The candidates are 13 crystals that contain ruthenium, and the target is a density of states near the Fermi level of 1.02 states/eV per atom, within 0.04 states/eV per atom. Calculations with PBEsol in VASP 6.6.1 treat them one at a time.

Earlier calculations provide the mean nearest-neighbour distance of all candidates, as summarized below.

```
candidate         mean nearest-neighbour distance (Å)
TiRu2 (Cmmm)                                   2.6253
TaCoNiRu (Pmmm)                                2.6089
TaRu6W (P4/mmm)                                2.6913
Ni3Ru4 (I4/mmm)                                2.5459
CoCuRu (P3m1)                                  2.4893
Ru2GeO (P-6m2)                                 2.3474
RuC2 (Pmmn)                                    1.6874
ZrRuN (P4/nmm)                                 2.1205
AgRu3 (Cmmm)                                   2.6958
Ca2HfRuO6 (C2/m)                               2.0553
CaRu2P2 (I4/mmm)                               2.4791
BaAl2RuO6 (R32)                                1.9358
AlPtRu (Cmcm)                                  2.6285
```

Among crystals that contain ruthenium, a larger mean nearest-neighbour distance mostly goes with a higher density of states near the Fermi level, according to earlier results. The search uses this trend to pick the next candidate.

The first candidate is CaRu2P2, with a density of states near the Fermi level of 0.29 states/eV per atom.

The value is too low, which points to a larger mean nearest-neighbour distance. The next candidate, AgRu3 at 2.6958 Å, gives 1.34 states/eV per atom.

A straight line through the last two results puts the target at a mean nearest-neighbour distance of about 2.6298 Å. Of the remaining candidates, AlPtRu comes nearest with 2.6285 Å and gives 0.86 states/eV per atom.

This is too low, so a crystal with a larger mean nearest-neighbour distance is next: TaRu6W, with 2.6913 Å. It gives 1.01 states/eV per atom.

This is the crystal that matches 1.02 states/eV per atom, found after four runs.